Among 11 films with (11-20) faces I want to find one with an ionisation energy of 5.5 eV, within 0.1 eV. The ionisation energy is computed with RPBE in SIESTA for one candidate after another. For the structures I relied on a prior relaxation with PBE, a separate method from the one behind these numbers.

I start from the band gap of the candidates, which is known from earlier calculations:

| candidate | crystal structure | film | band gap (eV) |
|---|---|---|---|
| AlGaPN(11-20) | P3m1 | 5.3 Å | 1.14 |
| Ga2O3(11-20) | R-3 | 7.6 Å | 2.16 |
| La2ZnP2Te(11-20) | P-6m2 | 6.9 Å | 0.78 |
| ZnSiN2(11-20) | P3m1 | 4.6 Å | 1.19 |
| YAlO3(11-20) | R-3c | 5.3 Å | 4.12 |
| Cd2HgSeS2(11-20) | P3m1 | 6.4 Å | 1.65 |
| Zn5Se2S3(11-20) | R3m | 5.9 Å | 2.85 |
| In5As2P2N(11-20) | R3m | 8.3 Å | 0.86 |
| ZnS(11-20) | P6_3mc | 9.6 Å | 2.94 |
| TiSiC2(11-20) | P6_3mc | 6.4 Å | 0.71 |
| Mg2Zn2HgTe5(11-20) | R3m | 6.8 Å | 1.88 |

I rely on a pattern seen earlier for films with (11-20) faces: those with a larger band gap mostly show a higher ionisation energy.

1. The first candidate is ZnSiN2(11-20). It gives 5.3 eV.
2. Since the value lies below the target, I choose a crystal with a larger band gap. This is Cd2HgSeS2(11-20) (1.65 eV), which gives 5.5 eV.

That meets the target 5.5 eV within the tolerance, so the search ends with this crystal.